# Transverse speed of sound across crystals of space group P6_3/mmc: a screening study

One candidate at a time, the transverse speed of sound of 15 crystals of space group P6_3/mmc is calculated with PET-OMat-S in UPET until one lies within 0.1 km/s of 0.7 km/s. Already known for all candidates, the mean atomic mass is listed below.

| candidate | mean atomic mass (u) |
|---|---|
| Ge | 72.6 |
| CeAl3NiPd | 64.4 |
| FeMoSn | 90.2 |
| Ti4CrN3 | 35.7 |
| Co3Ag | 71.2 |
| Ti2SnB | 56.3 |
| Zr3CN2 | 52.3 |
| TiAs | 61.4 |
| V2AlN | 35.7 |
| YAl3NiPd | 55.8 |
| Cr3Sn | 68.7 |
| Nb2MnCo3 | 69.6 |
| ZrAs | 83.1 |
| Na3Sb | 47.7 |
| Au | 197.0 |

In earlier results for crystals of space group P6_3/mmc, the transverse speed of sound is mostly lower where the mean atomic mass is higher. This is used to choose the next candidate. For Zr3CN2, the first candidate, the transverse speed of sound comes out as 4.5 km/s. This is too high, so a crystal with a higher mean atomic mass is next: Au, with 197.0 u. It gives 0.7 km/s. Its value matches the target of 0.7 km/s within the tolerance, so the search ends here.